Question: at which strain along [010] under uniaxial stress does the volume per atom of ZnSiO3 (C2/m) reach 9.837 Å³, within 0.010 Å³? Calculations with PBE in the unnamed code are used to find out. Runs can be done only at 0, +1, +2 and +3 %.

Run 1, at 0 %, yields 9.805 Å³.

Current value too low. As stretching a crystal usually gives it more volume, +2 % is the setting to try now. It gives 9.923 Å³.

The last two runs, joined by a straight line, put the target near +0.5 %. Next is +1 %, the nearest available, with 9.864 Å³.

Result: no setting found. The target, 9.837 Å³, lies between what 0 % and +1 % give. These two are neighbours and both fall outside the tolerance. Of the two, +1 % is closer, at 9.864 Å³. A linear estimate places the target near +0.5 %.

Below are the runs, in the order they were done.

| strain (%) | volume per atom (Å³) |
|---|---|
| 0 | 9.805 |
| 2 | 9.923 |
| 1 | 9.864 |